We seek, among 8 films that contain cobalt, a crystal whose net spin moment per atom is 0.558 μB to within 0.020 μB. Each candidate is calculated in turn using PBE in VASP 6.6.1.

The density of states near the Fermi level of each candidate is known from earlier calculations and is listed below.

\begin{tabular}{lrrr}
\hline
candidate & crystal structure & film & DOS within 0.2 eV of the Fermi level (states/eV per atom) \\
\hline
CoCu2(001) & I4/mmm & 16.8 Å & 0.9 \\
AlCoCu(11-20) & P3m1 & 4.0 Å & 0.8 \\
Ti2Al3Co5Cu5(100) & – & 7 Å, Ti at the surface & 0.8 \\
Co2Cu4Ag(100) & C2/m & 10.5 Å & 0.8 \\
CoPd(11-20) & R-3m & 9.4 Å & 1.3 \\
FeCo2Pt3(010) & C2/m & 3.8 Å & 1.2 \\
CoPd3(111) & Cu3Au type & 6.7 Å & 1.4 \\
CoNiPt2(110) & Pmmm & 8.7 Å & 1.3 \\
\hline
\end{tabular}

Among films that contain cobalt, a higher density of states near the Fermi level mostly goes with a larger net spin moment per atom, according to earlier results. The search uses this rule.

Start with Co2Cu4Ag(100). The result is 0.495 μB. This is too low, so a crystal with a higher density of states near the Fermi level is tried next: CoCu2(001), whose density of states near the Fermi level is 0.9 states/eV per atom. It gives 0.551 μB. The search therefore ends with this crystal.